A crystal with a minimum direct gap of 1.84 eV (tolerance 0.07 eV) is sought among 12 crystals that contain antimony. Each candidate is calculated in turn, using HSE06@PBE in GPAW. Geometries: relaxed earlier with PBE.

Candidates and their mean atomic masses, known in advance:

```
candidate	structure	mean atomic mass (u)
KMgSb	P4/nmm	61.7
AlIn2SbP2	I-4m2	73.4
Ba2NbSbO6	Amm2	58.5
BiSbS3	Cc	85.4
Ba2NaLiSb2	P-62m	91.4
KSb	P2_1/c	80.4
K2TaSbO6	P4/mmm	47.7
Li2TaSbO6	P4/m	41.3
LiSbTe2	R-3m	96.0
TaSbO5	P2/m	54.7
Al3Ga2Sb5	Cm	82.9
Al2SbAs	P-4m2	62.7
```

Earlier results for crystals that contain antimony show that those with a higher mean atomic mass mostly have a smaller minimum direct gap. This trend, which holds for crystals that contain antimony, was used to guide the choice.

First run, LiSbTe2: minimum direct gap 1.12 eV. The value falls short of the target. A lower mean atomic mass is chosen, that of KSb (80.4 u), giving 1.06 eV. The result for KSb moved away from the target, against the rule of thumb. The mean atomic mass is therefore not all that counts. The search is continued. Since the result is too low, Al2SbAs follows, its mean atomic mass being lower at 62.7 u. It gives 1.27 eV. Below target, hence a candidate with a lower mean atomic mass: TaSbO5 (mean atomic mass 54.7 u) gives 2.81 eV. A straight line through the last two results puts the target at a mean atomic mass of about 59.7 u. Of those left, Ba2NbSbO6 comes nearest (58.5 u) and gives 1.80 eV. This matches the target within the tolerance, and the search ends with this crystal.